**Finding a crystal with a set ionisation energy among films that contain arsenic**

The search covers 11 films that contain arsenic. Target: an ionisation energy of 5.581 eV, within 0.030 eV. Each candidate is calculated in turn, with r2SCAN in VASP. The structures were relaxed beforehand with PBE. The table lists the band gap for each candidate. The values come from earlier calculations.

```
candidate         crystal structure    film  band gap (eV)
GaInAsN(11-20)                 P3m1   7.4 Å           0.37
In5As3P2(11-20)                 R3m   8.6 Å           1.25
AlGa4As5(11-20)                 R3m   4.1 Å           1.94
AlGa2As3(11-20)                P3m1  10.2 Å           1.11
GaIn2Sb2As(010)                Imm2  13.5 Å           0.18
Al4AsP3(11-20)                  R3m   9.8 Å           1.24
AlIn4As4P(11-20)                R3m   4.3 Å           2.00
Ga5As3P2(11-20)                 R3m   4.0 Å           1.97
In3SbAsN(11-20)                P3m1   8.3 Å           0.39
In5As4P(100)                  I-4m2   8.7 Å           1.13
Al3GaAs3P(11-20)                R3m  10.0 Å           1.17
```

Earlier results cover films that contain arsenic. In these, the ionisation energy is mostly higher where the band gap is larger. The search uses this as a guide.

The search starts with GaInAsN(11-20). The result is 4.881 eV.

The value lies below the target. A candidate with a larger band gap is needed. Al4AsP3(11-20), at 1.24 eV, gives 5.842 eV.

By a linear estimate, the target lies near a band gap of 1.00 eV. The next candidate is AlGa2As3(11-20) (1.11 eV), the closest left. It gives 5.327 eV.

Linear estimate for the band gap: about 1.17 eV. Nearest remaining candidate: Al3GaAs3P(11-20), at 1.17 eV. Result: 5.603 eV.

This crystal fits the requirement. No further candidates are needed.